This section searches 12 crystals of space group I4/mmm that contain oxygen for a minimum direct gap of 1.981 eV, with a tolerance of 0.100 eV. The calculations use WC in FLEUR and proceed candidate by candidate. The calculations start from structures relaxed with another method, PBE. We know the mean atomic mass of all candidates beforehand. It is given in the table.

```
candidate	mean atomic mass (u)
Ba2SnO4	65.3
Ba2HfO4	73.9
Sr2TiO4	41.0
Ba4Sb2O	115.5
SnPb2O4	85.3
Mg3ZnO4	25.3
Zr2Pb3O7	76.3
Ba2PbO4	78.0
Sr3Zr2O7	46.4
Sr3Hf2O7	61.0
Sr4Sb2O	87.1
Ba2ZrO4	61.4
```

Among crystals of space group I4/mmm that contain oxygen, a higher mean atomic mass has in earlier results mostly gone together with a smaller minimum direct gap. The search draws on this tendency. A first calculation for Ba2HfO4 gives a minimum direct gap of 3.548 eV. This is too high, so a crystal with a higher mean atomic mass comes next. It is Ba4Sb2O, with a mean atomic mass of 115.5 u, and it gives 0.622 eV. A straight line through the last two results puts the target at a mean atomic mass of about 96.2 u. Among the remaining candidates, Sr4Sb2O comes nearest with 87.1 u, and it gives 1.093 eV. This is too low, so a crystal with a lower mean atomic mass comes next. It is Zr2Pb3O7, with a mean atomic mass of 76.3 u, and it gives 2.025 eV. This lies within the tolerance. This crystal is the one that was sought.